# Target lattice parameter a for LaNi5 (P6/mmm): a scan over share of Ni replaced by Zn

The target is a lattice parameter a of 5.000 Å for LaNi5 (P6/mmm), with a tolerance of 0.003 Å. The setting varied is the share of Ni replaced by Zn. Each run uses PET-OMat-S in UPET 0.3.1. Runs were possible only at the settings 0, 3.33, 6.67 and 10 %.

A first calculation at 10 % returns 5.044 Å. Since the first setting lies at one end of the range, a result that is too high leaves only one side open. The search moves to 6.67 %. This run gives 5.017 Å. A linear estimate from the last two points puts the target near 4.6 %. We run at 3.33 %, the closest setting available. The result is 5.000 Å. The search stops here. The setting 3.33 % yields 5.000 Å, meeting the target after three runs.